Which biaxial strain in the (110) plane brings the Fermi velocity of TiN (rock salt) to 6.87 ×10⁵ m/s, give or take 0.02 ×10⁵ m/s? The answer comes from RPBE calculations in Elk 10.4.9. For the crystal structures, a prior relaxation with PBE was used. The data set covers -1.5, -0.75, 0, +0.75 and +1.5 % and no intermediate settings.

Starting at 0 % gives a value of 7.03 ×10⁵ m/s. Too high so far. A single point cannot tell which way the value moves, so another run is made at -0.75 %, giving 7.08 ×10⁵ m/s. That step moved away from the target. Going to the other side, the run at +0.75 % gives 6.91 ×10⁵ m/s. That step moved in the right direction without reaching the target. A run at +1.5 %, further on, gives 6.80 ×10⁵ m/s. Between +0.75 % and +1.5 %, two neighbouring settings, the results bracket 6.87 ×10⁵ m/s, but neither is within the tolerance. +0.75 % is the nearer of the pair and gives 6.91 ×10⁵ m/s. Drawing a straight line between the two results suggests that the target would be reached at about +1.02 %.